The task is to find the biaxial strain in the (11-20) plane at which the mean nearest-neighbour distance of Sn (P6_3/mmc) reaches 2.8082 Å, within 0.0020 Å. PBEsol calculations in SIESTA 5.4.2 provide the answer. The setup permits calculations at -3, -2, -1 and 0 % and at no other settings.

At −3 %, the first run yields 2.7960 Å. The current result is too low, and stretching a crystal usually moves its atoms apart. The search therefore tries −2 % next and obtains 2.8096 Å.

That result meets the tolerance, and the search ends after two runs. Between the calculated points, the value reaches exactly 2.8082 Å at roughly −2.10 %.